We are looking among 9 films that contain germanium for one with a work function of 4.370 eV, to within 0.020 eV. Each candidate is calculated separately with r2SCAN in GPAW.

Earlier calculations give the mean nearest-neighbour distance for each candidate, as listed below.

| candidate | crystal structure | film | mean nearest-neighbour distance (Å) |
|---|---|---|---|
| ZnRu2Ge(110) | P4/mmm | 8.4 Å | 2.544 |
| VWSi2Ge2(110) | P4/mmm | 9.1 Å | 2.540 |
| TiNiGe(010) | Pnma | 3.8 Å | 2.356 |
| Mo2Si3Ge(010) | Amm2 | 6.8 Å | 2.556 |
| PdRuGe2(010) | Pmn2_1 | 11.6 Å | 2.485 |
| Pt2SiGe(100) | Pmn2_1 | 5.4 Å | 2.412 |
| In2Ge(110) | antifluorite | 9.5 Å | 2.907 |
| TiGe2(010) | Fddd | 8.5 Å | 2.588 |
| Si2GeC(110) | I-42d | 7.0 Å | 1.983 |

Among films that contain germanium, a larger mean nearest-neighbour distance mostly goes with a smaller work function, according to earlier results. This tells us where to look first.

1. First up is PdRuGe2(010), with a result of 4.798 eV.
2. Too high. The next candidate is In2Ge(110), with a larger mean nearest-neighbour distance of 2.907 Å, and it gives 4.190 eV.
3. The result is below the target. We move to a smaller mean nearest-neighbour distance and pick TiGe2(010) (2.588 Å), which gives 4.506 eV.

This search ended without a match. Going by the results so far and the rule that guided the search, the crystal we want should have a mean nearest-neighbour distance between 2.588 Å and 2.907 Å, but none of the candidates we have not yet tried falls in that range. The closest we came was TiGe2(010), at 4.506 eV.